Question: at which share of Te replaced by Se does the volume per atom of HgTe (zinc blende) come to 30.507 Å³, within 0.300 Å³? I answer it with r2SCAN+D3(BJ)-ATM calculations in the unnamed code. Runs are possible at 0, 25, 50, 75 and 100 % only.

I start at 25 %. It gives 33.510 Å³. Above the target. To find the direction, I add a run at 50 %. It gives 32.041 Å³. A straight line through the last two runs reaches the target at about 76 %. The nearest setting available is 75 %, which gives 30.600 Å³. This is close enough to 30.507 Å³. The search ends after three runs.